Calculations with PBE+D3(BJ) in VASP, made one candidate at a time, are used to find which of 14 crystals that contain iodine reaches a band gap of 1.03 eV, within 0.09 eV. The table that follows sets out the mean nearest-neighbour distance for each candidate, taken from earlier calculations.

```
candidate          mean nearest-neighbour distance (Å)
PbI2 (R-3m)                                       3.24
Mg4AsI5 (I4/mmm)                                  2.76
BiTeI (P2_1/c)                                    3.01
HgPI (R3m)                                        2.53
Sb4S4I3Br (Pm)                                    2.70
BiSeI (Pnma)                                      2.92
CdI2 (P3m1)                                       3.00
La3YI4O4 (I4mm)                                   2.67
TiAlPd4I2 (Imm2)                                  2.65
TiPI (P3m1)                                       2.56
TiPbI6 (R3)                                       2.81
LiAsI4 (C2/m)                                     2.88
CsPbICl2 (P4/mmm)                                 3.14
TiIN (Pmmn)                                       2.27
```

For crystals that contain iodine, past results indicate that the mean nearest-neighbour distance and the band gap tend to rise together. A larger mean nearest-neighbour distance therefore points to a larger band gap, which informs the next choice.

The search opens with CsPbICl2, and the result is 1.50 eV. That is too high, so the next candidate should have a smaller mean nearest-neighbour distance: BiTeI, with 3.01 Å. It gives 1.08 eV. This crystal is the one the search set out to find.